Candidates are drawn from 11 crystals that contain manganese, and for each in turn the volume per atom is calculated with PBE+U in VASP 6.6.1. The aim is a value of 13.20 Å³, within 0.30 Å³.

Each candidate's mean atomic mass, known beforehand, is given in the table below.

\begin{tabular}{lr}
\hline
candidate & mean atomic mass (u) \\
\hline
MnNiGeO4 (Imma) & 35.75 \\
TiMn5O8 (C2/m) & 32.18 \\
KMn2Tl2F7 (I4/mmm) & 57.56 \\
Eu2Mn5B4 (Fmmm) & 56.53 \\
Gd2Mn2Al (Cmce) & 90.27 \\
Mn3NiSi2O8 (Imma) & 29.12 \\
VMn2PO7 (Cm) & 27.62 \\
Li4MnNi3O8 (R-3m) & 24.17 \\
MnCd2O3 (Immm) & 54.63 \\
Li2MnAs2O7 (C2/c) & 27.55 \\
ZrMnPb2O6 (P4mm) & 65.66 \\
\hline
\end{tabular}

For crystals that contain manganese, earlier calculations indicate that the volume per atom is mostly larger where the mean atomic mass is higher. The selection of candidates follows this trend.

1. The first candidate is Li4MnNi3O8, with a volume per atom of 8.79 Å³.
2. The result falls short of the target. The next candidate is therefore MnCd2O3, whose mean atomic mass is higher at 54.63 u, and it yields 12.94 Å³.

That result is within the tolerance, and this crystal is therefore the one sought.